## The biaxial strain in the (100) plane at which B2SbAs (P-4m2) reaches a target minimum direct gap

We look for the biaxial strain in the (100) plane that brings the minimum direct gap of B2SbAs (P-4m2) to 1.277 eV within 0.010 eV, using HSE06@PBE in GPAW 26.7.0. The structures come from a prior relaxation with PBEsol. The set of possible settings consists of 0, +1, +2 and +3 % and nothing in between.

We start at 0 % and obtain 1.449 eV.
We start at the end of the available settings, and the value comes out too high. The remaining settings all lie on one side, so we take +1 % next and find 1.386 eV.
A straight line through the last two runs reaches the target at about +2.7 %. The nearest available setting, +3 %, gives 1.167 eV.
The last two runs, joined by a straight line, reach the target near +2.0 %. The run at +2 %, the nearest setting, returns 1.277 eV.
The result meets the target 1.277 eV within the tolerance, and we stop here after four runs.

The table lists every run described above, in the order in which we make them.

```
strain (%)	minimum direct gap (eV)
0	1.449
1	1.386
3	1.167
2	1.277
```